The question now is at which biaxial strain in its plane the electron affinity of Bi3SbTe6 (single layer) reaches 4.377 eV, to within 0.020 eV. I answer it with HSE06@PBE calculations in GPAW 26.7.0. I should add that the structures themselves were relaxed earlier with r2SCAN, not with the method used for these values. Runs are possible at 0, +0.8, +1.6 and +3.2 %, and at no other settings.

My first calculation is at 0 %. It gives 4.248 eV. Since the first run sat at the edge of the range and fell short, I can only move in one direction. I take +0.8 % and obtain 4.371 eV. That is within the tolerance, so I stop here.